# Finding the pressure at which WN (WC type) reaches a target lattice parameter c

We want the pressure at which WN (WC type) has a lattice parameter c of 2.873 Å. A tolerance of 0.002 Å is allowed. The runs use PBE in the unnamed code. The available settings are 0, 4, 8 and 16 GPa. No other values can be run.

At 0 GPa, the first run gives 2.905 Å. So far the value is too high. Physics helps here: pressure usually shortens the lattice parameters. The next run therefore uses 8 GPa and gives 2.889 Å.

Draw a straight line through the last two points. It hits the target near 16.0 GPa. The next run is at 16 GPa and gives 2.874 Å. The result lies within the tolerance, so the search is over.